### Mean nearest-neighbour distance of HfTi3Si2Ge2 (Pm) as a function of pressure

Question: at which pressure does the mean nearest-neighbour distance of HfTi3Si2Ge2 (Pm) reach 2.534 Å, within 0.002 Å? The answer is obtained from PBEsol calculations in VASP. Calculations are available only at 0, 1.5, 3, 4.5 and 6 GPa.

Run 1: 3 GPa, result 2.518 Å. It is known that pressure usually brings the atoms closer together. As the value so far is too low, the search continued with 0 GPa. The result was 2.534 Å. This satisfies the tolerance for the target value 2.534 Å, and the search ends after two runs.